### A target band gap among crystals that contain nitrogen

vdW-DF-cx calculations in SIESTA 5.4.2 are run on 14 crystals that contain nitrogen, one at a time, until one shows a band gap of 3.12 eV within 0.20 eV. The calculations start from structures that had already been relaxed with LDA.

The table lists the known mean atomic mass of every candidate.

```
candidate        mean atomic mass (u)
TaNbN2 (P-6m2)                   75.5
ZrHfCN (Cm)                      73.9
AlGa3AsPN2 (Cm)                  46.3
Hf2CN (R-3m)                     95.7
ScAl5N6 (R3)                     22.0
Al2B3P3N2 (Cm)                   20.7
Al5GaN6 (R3)                     24.1
Si3N4 (P31c)                     20.0
WMoN2 (P3m1)                     77.0
Ge4SN4O (Cm)                     39.5
Al5InN6 (R3)                     27.8
YAl5N6 (R3)                      25.7
ScAlN2 (R3m)                     25.0
TaNO (P2_1/c)                    70.3
```

Among crystals that contain nitrogen, a higher mean atomic mass has mostly gone with a smaller band gap in earlier results, and the search uses this. We begin with TaNO. Its band gap comes out as 1.83 eV. The value is too low. Moving to a lower mean atomic mass, we take AlGa3AsPN2, whose mean atomic mass is 46.3 u, and obtain 0.00 eV. The rule of thumb fails for AlGa3AsPN2, whose result is further from the target. Since the mean atomic mass does not tell the whole story, the search continues. To raise the value, the next choice has a lower mean atomic mass: Si3N4, with 20.0 u, giving 4.61 eV. A straight line through the last two results puts the target at a mean atomic mass of about 28.5 u. Of the remaining candidates, Al5InN6 comes nearest (27.8 u) and gives 3.23 eV. This crystal is the match, and the search concludes.